At what biaxial strain in the (111) plane does the mean nearest-neighbour distance of IrO2 (Pa-3) reach 2.0212 Å, to within 0.0004 Å? This is answered with a series of PET-OMat-S calculations in UPET 0.3.1. Runs are possible at -1, 0, +1 and +2 % and at no other setting.

The first run, at 0 %, gives 2.0174 Å. At this point the result is too low. It is known that stretching a crystal usually moves its atoms apart, so the search moves to +2 %, obtaining 2.0222 Å. With the target bracketed by 0 % and +2 %, the search continues at +1 %. The result is 2.0200 Å. No setting meets the tolerance. The target of 2.0212 Å lies between the results for the neighbouring settings +1 % and +2 %, but neither is close enough. The nearer is +2 %, at 2.0222 Å. A straight line between the two results reaches the target at about +1.5 %.